Among 9 crystals that contain titanium, we seek one whose volume per atom equals 18.09 Å³ within 0.30 Å³, evaluating the candidates one after another with MACE-MPA-0 in MACE 0.3.16.

The mean atomic mass is already known for every candidate and is listed in the table below.

| candidate | mean atomic mass (u) |
|---|---|
| TiPtGe (half-Heusler) | 105 |
| K2MgTiO4 (Pmm2) | 27 |
| HfTi3N4 (C2/m) | 47 |
| Hf2Ti2CrN5 (Imm2) | 57 |
| Ti3Zn (Cu3Au type) | 52 |
| Ti2Mo3 (C2/m) | 77 |
| Ti2CuAg (P4mm) | 67 |
| ZrHfTiN3 (P-3m1) | 60 |
| TiSe2 (I4_1/amd) | 69 |

For crystals that contain titanium, earlier results indicate that the volume per atom is mostly larger where the mean atomic mass is higher, and the search made use of this.

The first calculation, for Ti2Mo3, yields 15.85 Å³.

The result is below the target, so TiPtGe, with a higher mean atomic mass of 105 u, is calculated next and gives 17.96 Å³.

Since this result lies within the tolerance, the crystal is the one sought, and no further candidates were needed.